### Searching crystals that contain gallium for a chosen bulk modulus

We have 16 crystals that contain gallium. We want one whose bulk modulus is 44.22 GPa, give or take 4.00 GPa. Candidates are calculated one by one with PET-OMAD-S in UPET 0.3.1.

We start from known values. Earlier calculations give the formation energy listed here for each candidate.

| candidate | formation energy (eV/atom) |
|---|---|
| ZrHf3Ga2 (Fmm2) | -0.4604 |
| Al2Ga2In4Sb3As5 (Pm) | -0.1653 |
| Al2GaP3 (P3m1) | -0.5117 |
| GaAlSb2 (P-4m2) | -0.1182 |
| Al2GaAs3 (Cmc2_1) | -0.3845 |
| AlGa2In2Sb5 (R3m) | -0.0857 |
| Sc3GaIn4N8 (P3m1) | -0.7243 |
| Y2GaSn2As (Amm2) | -0.6894 |
| Al2Ga2Sb3P (Amm2) | -0.1583 |
| LiGaCdPt (F-43m) | -0.4982 |
| Al5GaAs2P4 (Pm) | -0.4933 |
| Ga2In2Sb3P (Cmm2) | -0.1032 |
| Al2GaInB2Sb6 (C2) | 0.1976 |
| Al2GaIn2P5 (Cm) | -0.3770 |
| Sc4GaN5 (R-3m) | -1.7056 |
| AlGaInAs3 (Cm) | -0.3049 |

For crystals that contain gallium, earlier results link formation energy and bulk modulus. Where the formation energy is higher, the bulk modulus is mostly lower. That steers the search.

1. Our first choice is Al2GaP3. The calculation gives 81.36 GPa.
2. That is too high. So we pick a crystal with a higher formation energy: GaAlSb2, whose formation energy is -0.1182 eV/atom. It gives 47.84 GPa.

That is the crystal we wanted. It took two runs.